Dependence of the volume per atom of GaIn3O6 (R3) on share of In replaced by Al

This section determines, by PBEsol calculations in Quantum ESPRESSO, the share of In replaced by Al for which the volume per atom of GaIn3O6 (R3) is 11.50 Å³, within 0.20 Å³. No settings other than 0, 33.3, 66.7 and 100 % are accessible to calculation.

A first calculation at 100 % gives a value of 8.80 Å³.

The value from the first run was too low, and that run already used an extreme setting. So the search can only go one way. 66.7 % comes next and gives 9.67 Å³.

The change was in the right direction but insufficient. Continuing to 0 % gives 11.92 Å³.

The results at 0 % and 66.7 % bracket the target. The intermediate setting 33.3 % gives 10.86 Å³.

Between the adjacent settings 0 % and 33.3 % the calculated value passes the target of 11.50 Å³, but neither result is within the tolerance. Interpolating linearly gives an estimated setting of about 13 %. The closest result obtained is that for 0 %, 11.92 Å³.